Let's find a crystal among 11 crystals that contain palladium whose density is 10.3 g/cm³, within 0.2 g/cm³. We run MACE with MACE-MPA-0 on one candidate at a time.

We don't have to calculate the mean atomic mass. It is already known for all candidates:

| candidate | structure | mean atomic mass (u) |
|---|---|---|
| Co3Pd2Si10 | C2/m | 44.7 |
| Ni2Pd4Ge2Sn | Pm | 89.7 |
| MnFe2Ni5Pd4 | Pmm2 | 73.8 |
| Co2AgPd | P-6m2 | 83.0 |
| CdPdO2 | P4/mmm | 62.7 |
| CoNiPd2 | R3m | 82.6 |
| Fe3PdN | Pm-3m | 57.6 |
| Pd2BC2 | I4/mmm | 49.5 |
| CuPd2Sn | P4/mmm | 98.8 |
| K2PdC2 | P-3m1 | 41.7 |
| Ni3Pd | Imm2 | 70.6 |

Earlier results for crystals that contain palladium show that those with a higher mean atomic mass mostly have a higher density, and we use this to guide the choice. First up is Ni2Pd4Ge2Sn, with a density of 9.9 g/cm³. With the value below the target, CuPd2Sn is tried next for its higher mean atomic mass of 98.8 u. The result is 10.3 g/cm³. That settles it: this is the crystal we were looking for, found after two runs.